We seek a crystal with a density of 6.807 g/cm³, within 0.200 g/cm³, among 8 crystals of space group P4/mmm that contain sulfur. Each candidate is calculated in turn with PET-OMAD-S, using UPET 0.3.1. The following table gives the known mean atomic mass of each candidate.

<table>
<tr><th>candidate</th><th>mean atomic mass (u)</th></tr>
<tr><td>Hg2TeS</td><td>140</td></tr>
<tr><td>Ge2SeS</td><td>64</td></tr>
<tr><td>SrCaW2S6</td><td>69</td></tr>
<tr><td>Na4SeS</td><td>34</td></tr>
<tr><td>CaTi2SnS6</td><td>45</td></tr>
<tr><td>Sn2TeS</td><td>99</td></tr>
<tr><td>Cd4Se3S</td><td>90</td></tr>
<tr><td>SrHf2W2S6</td><td>91</td></tr>
</table>

In crystals of space group P4/mmm that contain sulfur, the density has mostly increased with the mean atomic mass in earlier results. The search relies on this tendency when choosing candidates.

For the first candidate, SrHf2W2S6, the density is 7.883 g/cm³. The value exceeds the target, so the search moves to a lower mean atomic mass. The next candidate, SrCaW2S6, has 69 u. It yields 5.529 g/cm³. A straight line through the last two results puts the target at a mean atomic mass of about 81 u. Of the remaining candidates, Cd4Se3S comes nearest, with 90 u. It gives 6.873 g/cm³. With this result the sought crystal is found. The search is complete.